## Search over biaxial strain in the (0001) plane for a chosen density of FePt (R-3m)

Using PBEsol in the unnamed plane-wave code, I search for the biaxial strain in the (0001) plane that gives FePt (R-3m) a density of 16.06 g/cm³, with a tolerance of 0.03 g/cm³. The available settings are -3, -2, -1 and 0 %. I cannot run the calculation at any other value.

The first run, at 0 %, gives 15.58 g/cm³.

The value so far is too low. Since stretching a crystal usually lowers its density, I moved to −2 %, which gave 16.04 g/cm³.

The value is within the tolerance, which completes the search in two runs.